## Finding the pressure that gives La2TiFeO6 (P4/mmm) a chosen mean nearest-neighbour distance

At which pressure does the mean nearest-neighbour distance of La2TiFeO6 (P4/mmm) reach 2.1134 Å, within 0.0008 Å? Calculations with MACE-MPA-0 in MACE 0.3.16 answer this. Calculations are available only at 0, 1.5, 3 and 6 GPa.

At 0 GPa, the first result is 2.1152 Å. The last result was too high. In general, pressure usually brings the atoms closer together. This led to 3 GPa as the next setting, with a result of 2.1070 Å. The target lies between the results at 0 GPa and 3 GPa. The next run is at 1.5 GPa, between the two. It gives 2.1110 Å. Neither 0 GPa nor 1.5 GPa gives a result within the tolerance, although the target of 2.1134 Å lies between them. They are neighbouring settings. The closer value, 2.1152 Å, belongs to 0 GPa. A straight line between the two results reaches the target at about 0.6 GPa.